The aim is to find the pressure at which the lattice parameter a of Zr2HfO6 (P-3m1) reaches 3.563 Å, within 0.002 Å. Calculations with PBEsol in SIESTA 5.4.2 are used to answer this. The choice is limited to 0, 2, 4 and 8 GPa, because runs were possible only at these settings.

The first run, at 0 GPa, gives 3.580 Å. Up to this point the value was too high. It is known that pressure usually shortens the lattice parameters, so the search moved to 2 GPa and obtained 3.571 Å. From a straight line through the last two runs, the target should be reached near 3.8 GPa. The run at 4 GPa, the nearest available setting, gives 3.562 Å. The result lies close enough to 3.563 Å to count as a match, and the search stopped here.